This search concerned the share of Ir replaced by Pd needed for Co3Ir2 (R-3m) to reach a density of states near the Fermi level of 1.13 states/eV per atom, within 0.01 states/eV per atom. The density of states near the Fermi level was calculated with PBEsol, using VASP 6.6.1. The calculations were restricted to the settings 0, 25, 50, 75 and 100 %, and no other values were accessible.

The first run, at 50 %, gave 1.18 states/eV per atom.

Too high a value had been obtained, and with only one run the direction was unclear. At 25 %, the second run gave 1.28 states/eV per atom.

The last step had gone the wrong way, so the next run was made on the other side, at 75 %. It gave 1.13 states/eV per atom.

This met the target within the tolerance, which concluded the search.

For reference, the runs were gathered in the following table in chronological order.

| share replaced (%) | DOS within 0.4 eV of the Fermi level (states/eV per atom) |
|---|---|
| 50 | 1.18 |
| 25 | 1.28 |
| 75 | 1.13 |